### Finding the biaxial strain in the (10-10) plane that gives MgZn5O6 (P3m1) a chosen in-plane stress

The target is an in-plane stress of 2.6 GPa for MgZn5O6 (P3m1), within 0.4 GPa. The setting to vary is the biaxial strain in the (10-10) plane. Each run uses rigid-ion Morse in LAMMPS 22 Jul 2025. The search is limited to the settings -3, -1.5, +1.5 and +3 %.

The first run is at +3 %. It gives 4.7 GPa. The value so far is too high. We know that more stretching needs more tensile stress. The next setting is therefore -1.5 %. It gives -2.1 GPa. A linear estimate puts the target at about +1.6 %. The closest setting we can use is +1.5 %. This yields 2.3 GPa. This is within the tolerance. The search ends.